**Which pressure puts the Fermi velocity of MnGaPd2 (Heusler) where I want it**

Using PBEsol in VASP, I vary the pressure until the Fermi velocity of MnGaPd2 (Heusler) is 6.30 ×10⁵ m/s to within 0.01 ×10⁵ m/s. Runs are possible at 0, 5, 10 and 20 GPa and at no other setting.

Starting at 0 GPa, I get 6.43 ×10⁵ m/s.

My starting point was already at the end of the range, and the result there was too high. That leaves only one direction to go, so the next run was 5 GPa, which gave 6.37 ×10⁵ m/s.

A straight line through the last two runs reaches the target at about 10.8 GPa. The nearest setting available is 10 GPa, which gives 6.30 ×10⁵ m/s.

Good enough: the result is within tolerance, and I made three runs in total.